# Finding the biaxial strain in the (0001) plane that gives Ti2CN (R-3m) the wanted Fermi velocity

The question here is at which biaxial strain in the (0001) plane the Fermi velocity of Ti2CN (R-3m) reaches 5.93 ×10⁵ m/s, within 0.01 ×10⁵ m/s. Calculations with PBEsol in VASP are used to answer it. Calculations can be run only at the following settings: 0, +1, +2 and +3 %.

A first run at +1 % gives 6.03 ×10⁵ m/s. The value is too high, and a single run does not indicate the direction. A second run at 0 % therefore follows, and it gives 6.11 ×10⁵ m/s. A straight line through the last two runs reaches the target at about +2.3 %. The nearest available setting is +2 %, which gives 5.93 ×10⁵ m/s. This is within the tolerance, so the search ends here after three runs.